We search 12 crystals that contain tellurium for a minimum direct gap of 0.22 eV, with a tolerance of 0.04 eV. Candidates are calculated one by one using LDA in GPAW with local orbitals. Structure relaxation was done separately, with PBE+D3(BJ), before these runs.

Below, the candidates are listed with their known mean atomic mass.

<table>
<tr><th>candidate</th><th>structure</th><th>mean atomic mass (u)</th></tr>
<tr><td>In4Te2SeS</td><td>Cm</td><td>103.19</td></tr>
<tr><td>W2TeS3</td><td>Pmn2_1</td><td>98.58</td></tr>
<tr><td>Mo4TeSeS6</td><td>Pm</td><td>65.23</td></tr>
<tr><td>Mo4TeSe6S</td><td>Pm</td><td>84.77</td></tr>
<tr><td>TeF4</td><td>P2_12_12_1</td><td>40.72</td></tr>
<tr><td>Mo2TeS3</td><td>P3m1</td><td>69.28</td></tr>
<tr><td>MoTeSe</td><td>P-3m1</td><td>100.84</td></tr>
<tr><td>Bi2Te3</td><td>R-3m</td><td>160.15</td></tr>
<tr><td>Mo2TeSeS2</td><td>Cm</td><td>77.10</td></tr>
<tr><td>W2TeS3</td><td>P3m1</td><td>98.58</td></tr>
<tr><td>W4Te3Se5</td><td>P3m1</td><td>126.08</td></tr>
<tr><td>WMoTeS3</td><td>P3m1</td><td>83.93</td></tr>
</table>

The search is guided by earlier results for crystals that contain tellurium: where the mean atomic mass is higher, the minimum direct gap is mostly smaller. The first candidate is Mo2TeS3. Its minimum direct gap comes out as 1.00 eV. The value is too high. W2TeS3 (Pmn2_1), with a higher mean atomic mass of 98.58 u, comes next and gives 1.14 eV. The result for W2TeS3 (Pmn2_1) moved away from the target, against the rule of thumb. The mean atomic mass is therefore not all that counts, and the search goes on. Since the value is above the target, the next choice is In4Te2SeS, whose mean atomic mass is higher at 103.19 u. The result is 0.20 eV. The search ends with this crystal, which meets the target after three runs.